We want a mean nearest-neighbour distance of 3.210 Å for K4AgAuBi2 (C2/m), within 0.002 Å. The setting to change is the biaxial strain in the (100) plane. All runs are PBE calculations in GPAW. The choice is limited to -1, -0.5, 0, +0.5 and +1 %. A run at a setting in between is not possible.

We start at 0 %. The result is 3.218 Å. With the value too high, and knowing that stretching a crystal usually moves its atoms apart, we choose -0.5 %. This run gives 3.211 Å. That is within the tolerance, so the search stops here.